The aim is to find the biaxial strain in the (0001) plane at which the density of Ga3InSe3S (P3m1) reaches 4.794 g/cm³, within 0.009 g/cm³. Calculations with vdW-DF-cx in SIESTA 5.4.2 are used to answer this. Because the runs were restricted to -1, 0, +1 and +2 %, intermediate settings are not considered here.

A first calculation is made at 0 % and gives 4.910 g/cm³.

Given that stretching a crystal usually lowers its density, and that the present value is too high, the setting +2 % follows. Its result is 4.790 g/cm³. Since the target of 4.794 g/cm³ is met within the tolerance, the search stops here.